## Search over share of Zr replaced by Ti for a prescribed volume per atom of ZrO2 (P4_2/nmc)

The share of Zr replaced by Ti is varied until the volume per atom of ZrO2 (P4_2/nmc) equals 9.6 Å³ to within 0.1 Å³. Each run is a calculation with PBEsol in VASP. Calculations are available only at the following settings: 0, 25, 50, 75 and 100 %.

An initial calculation at 0 % yields 11.1 Å³. At the extreme setting used first, the computed value is too high. The remaining settings lie on a single side, and 50 % is taken next. It gives 10.6 Å³. The change was in the correct direction but insufficient. Continuing to 75 % gives 10.1 Å³. Fitting a straight line to the two most recent runs gives an estimate of about 100 %. The nearest setting that can be used is 100 %, where the result is 9.7 Å³. This is sufficiently close to 9.6 Å³, and the search concludes at this point.